Which of 12 films with (0001) faces has an ionisation energy of 2.9 eV within 0.1 eV is determined by PBE calculations in Quantum ESPRESSO, one candidate at a time. Earlier calculations provide the mean nearest-neighbour distances below for the candidates.

```
candidate        crystal structure                     film  mean nearest-neighbour distance (Å)
Te(0001)                    P3_121                    6.0 Å                               3.0939
In2S3(0001)                   R-3c                    8.9 Å                               2.6064
Y2O3(0001)                    R-3c                   12.7 Å                               2.1898
Mg2TiGeO6(0001)                  –   9 Å, Ge at the surface                               1.8435
Na3Sb(0001)               P6_3/mmc                    9.5 Å                               3.1080
CaMgSn2O6(0001)                  –  10 Å, Ca at the surface                               2.0591
Mg2TiSnO6(0001)                  –   9 Å, Sn at the surface                               1.9105
ScInO3(0001)                   R-3                    9.7 Å                               2.0756
InCu3O2(0001)                 R-3m                   13.1 Å                               1.9577
Li3Bi(0001)                      –   8 Å, Li at the surface                               2.7284
Al2O3(0001)                   R-3c                    8.7 Å                               1.8097
MgSnO3(0001)                   R-3                    4.8 Å                               1.9535
```

Earlier results for films with (0001) faces show that those with a larger mean nearest-neighbour distance mostly have a lower ionisation energy, which guides the choice.

1. We start with In2S3(0001), which gives 6.8 eV.
2. The result is too high. Next is Na3Sb(0001), whose mean nearest-neighbour distance is larger (3.1080 Å), giving 2.9 eV.

This is within tolerance of the target, 2.9 eV, so this crystal is the one sought. The search took two runs.